Screening of crystals that contain nickel for a specified elastic constant C13

Using PET-OMAD-S in UPET, we calculated the elastic constant C13 for one candidate at a time in order to find which of 15 crystals that contain nickel reaches 89.6 GPa within 5.0 GPa.

The volume per atom of each candidate, as obtained in earlier calculations, appears in the table below.

| candidate | structure | volume per atom (Å³) |
|---|---|---|
| Al3NiRhRu | P4mm | 12.690 |
| ZnNi | P4/mmm | 11.483 |
| NiAs | NiAs type | 13.972 |
| TaNi3 | I4/mmm | 11.898 |
| LaNi2Si2 | I4/mmm | 15.836 |
| NiTe | NiAs type | 17.905 |
| Ni3Pb2S2 | R-3m | 17.259 |
| TaNbNi2 | P4/mmm | 13.852 |
| NiCu | P4/mmm | 10.758 |
| Ni3Pb2Se2 | R-3m | 18.223 |
| K2NiCl4 | P4/mmm | 27.808 |
| Ni2B | I4/mcm | 8.489 |
| InNi | P6/mmm | 16.813 |
| NiPtRu2 | P-6m2 | 13.137 |
| La2ZnNiSe6 | R-3 | 21.765 |

Earlier data for crystals that contain nickel suggest that the volume per atom and the elastic constant C13 vary in opposite directions: where the volume per atom is larger, the elastic constant C13 is mostly lower. The choice of candidates followed this pattern. The search started with Ni2B, yielding 187.8 GPa. With the result above the target, the search moved to InNi, whose volume per atom is larger at 16.813 Å³, and obtained 63.2 GPa. Fitting a straight line to the last two results suggests a volume per atom of roughly 15.049 Å³. LaNi2Si2, at 15.836 Å³, is the closest of the candidates left and gave 89.7 GPa. This crystal thus satisfies the target of 89.6 GPa and concludes the search.